# Going through crystals that contain bismuth to match a minimum direct gap

The goal is to find, among 13 crystals that contain bismuth, one with a minimum direct gap of 5.21 eV to within 0.09 eV. We compute the minimum direct gap candidate by candidate, using r2SCAN in the unnamed code. We can write down the volume per atom for each candidate, since earlier calculations already give it:

\begin{tabular}{lrr}
\hline
candidate & structure & volume per atom (Å³) \\
\hline
CaCdBiF & P4/nmm & 22.8 \\
RbBiTe2 & P6\_3/mmc & 39.2 \\
Li3Bi & Fm-3m & 18.8 \\
GeBi2Te3Se & Imm2 & 33.5 \\
SrBiAsO6 & P312 & 14.2 \\
LiHf2BiO6 & P4/mmm & 13.5 \\
AlGa2BiO6 & Cm & 11.9 \\
BiPO4 & I4\_1/amd & 13.1 \\
KBiS2 & R-3m & 27.3 \\
AgBiF4 & Cmmm & 18.1 \\
BiO2 & C2/c & 14.3 \\
Cs2BiSbTe4 & C2/m & 40.7 \\
NbSn2BiO6 & Amm2 & 16.6 \\
\hline
\end{tabular}

So for crystals that contain bismuth, earlier results say the volume per atom and the minimum direct gap mostly move in opposite directions. A larger volume per atom tends to mean a smaller minimum direct gap, and we pick on that basis.

1. Starting with Li3Bi, we get a minimum direct gap of 1.56 eV.
2. This undershoots. The search turns to BiPO4, whose volume per atom is smaller at 13.1 Å³. The result is 5.22 eV.

So the search is over, since this crystal is the one being looked for.